Find the pressure for which the density of ScAl2Ga3N6 (P3m1) is 4.75 g/cm³, to within 0.01 g/cm³. The density comes from PBEsol calculations in VASP 6.6.1. The available settings are 0, 2, 4 and 8 GPa. There are no runs at any other setting.

The first run is at 0 GPa and gives 4.71 g/cm³. We know that pressure raises the density. With the current value too low, that points to 4 GPa, and the run there gives 4.81 g/cm³. On a straight line through the last two results, the target sits at about 1.6 GPa. At 2 GPa, the nearest setting, we get 4.76 g/cm³. That is close enough to 4.75 g/cm³, within the tolerance, so the search ends after three runs.